Picking out one of the crystals that contain calcium with a given formation energy

Which of these 10 crystals that contain calcium has a formation energy of -0.613 eV/atom, give or take 0.060 eV/atom? We go through them one by one, computing the formation energy with PBEsol in GPAW 26.7.0.

The earlier calculations give us the mean nearest-neighbour distance of every candidate, as the table shows:

```
candidate,structure,mean nearest-neighbour distance (Å)
BaCaF4,R-3m,2.410
CaSO4,F-43m,1.600
Ca3Ag3Sb2As,P-62m,2.869
Ca2Ge,P6_3/mmc,3.087
Ca2Sn2Te3Se3,Cm,2.814
CaMn2S3,P-3m1,2.591
CaLiAs,P-6m2,2.698
CaMgCl4,P4/mmm,2.773
CaS3,Pmm2,2.463
Ca2HN,P-3m1,2.449
```

For crystals that contain calcium, earlier results show that the mean nearest-neighbour distance and the formation energy mostly rise together, with a larger mean nearest-neighbour distance going along with a higher formation energy, and that guides the search.

1. The first calculation is for Ca3Ag3Sb2As, and the result is -0.729 eV/atom.
2. Since that is too low, Ca2Ge, with a larger mean nearest-neighbour distance of 3.087 Å, is next. Result: -0.593 eV/atom.

That matches the target of -0.613 eV/atom, so this is the crystal the search was after.